**Tuning the volume per atom of AlInFe2Cu2 (P-6m2) by pressure**

The aim is to find the pressure at which the volume per atom of AlInFe2Cu2 (P-6m2) reaches 13.504 Å³, within 0.050 Å³. Calculations with PBE in VASP 6.6.1 are used to answer this. Because the runs were restricted to 0, 2.5, 5 and 10 GPa, intermediate settings are not considered here.

A first calculation is made at 0 GPa and gives 14.030 Å³. Given that pressure lowers the volume per atom, and that the present value is too high, the setting 2.5 GPa follows. Its result is 13.738 Å³. Drawing a straight line through the two most recent results puts the target near 4.5 GPa. The closest setting that can be used, 5 GPa, yields 13.478 Å³. Since the target of 13.504 Å³ is met within the tolerance, the search stops here.